Here is the search for a longitudinal speed of sound of 4.60 km/s, within 0.20 km/s, among 16 crystals of space group Immm. The longitudinal speed of sound was calculated for one candidate at a time, with PET-OMat-S in UPET 0.3.1. For each candidate, the volume per atom is known from earlier work, and I've listed it below.

\begin{tabular}{lr}
\hline
candidate & volume per atom (Å³) \\
\hline
Y2ScN3 & 13.69 \\
Nb2MoSi6 & 14.43 \\
SnPb2Se2S & 28.39 \\
Li4AgCl5 & 18.34 \\
CoPt2Si6 & 15.06 \\
Ni4PdSi10 & 13.91 \\
Zr2HfN3 & 11.98 \\
CdPb2Se3 & 27.92 \\
Ta2NbC3 & 11.30 \\
Lu2WMoO8 & 13.00 \\
Zr3Ti2N5 & 11.18 \\
Zr2VC3 & 11.71 \\
Ti3CN2 & 9.81 \\
Ir3WO8 & 11.25 \\
Li3NiC4 & 10.12 \\
Lu2Se3 & 27.69 \\
\hline
\end{tabular}

For crystals of space group Immm, previous results suggest that where the volume per atom is larger, the longitudinal speed of sound is mostly lower. I let that guide the search.

The search began with SnPb2Se2S, giving 3.35 km/s. The value falls short, which calls for a smaller volume per atom. Lu2Se3, with 27.69 Å³, gave 3.40 km/s. Being below the target, this pointed towards a smaller volume per atom, so I took Li4AgCl5 next, with a volume per atom of 18.34 Å³, and got 4.35 km/s. Going by a straight line through the last two results, the target should lie at a volume per atom near 15.88 Å³. I chose CoPt2Si6 (15.06 Å³), the closest of those not yet tried, and got 5.09 km/s. I've come to the end of the search without finding a match. Going by the results so far and the rule we've been searching by, the crystal we want should have a volume per atom between 15.06 Å³ and 18.34 Å³, but none of the candidates I haven't yet tried falls in that range. Over four runs in all, the nearest I got was Li4AgCl5, at 4.35 km/s.